Among 12 crystals of three elements, a crystal with a minimum direct gap of 1.1 eV, within 0.2 eV, is sought. The candidates are calculated individually with HSEsol in VASP. The crystal structures had been relaxed beforehand with PBEsol. Each candidate is listed below together with its known mean atomic mass.

```
candidate,structure,mean atomic mass (u)
Mg4TiN4,P-43m,22.35
Al2AsP,P-4m2,39.96
ScAgO2,P6_3/mmc,46.21
ScGaO3,R3c,32.54
SrLi4N2,I4_1/amd,20.48
Ta3CuO8,Pmmn,61.20
ZrTiO4,P-4m2,33.85
In4SbAs3,P-43m,100.73
HfSi3O8,Cmmm,32.56
Al2SbP,P-4m2,51.67
Mg4Sb2O,I4/mmm,50.96
MgHg3S4,Pm,94.29
```

For crystals of three elements, previous results indicate that the minimum direct gap is mostly smaller where the mean atomic mass is higher. The choice of candidates is guided accordingly.

The first candidate is Al2AsP, with a minimum direct gap of 2.1 eV.

Being too high, the last result points to a higher mean atomic mass. Al2SbP, with 51.67 u, is calculated next and gives 1.2 eV.

This candidate satisfies the target within the tolerance, which completes the search after two runs.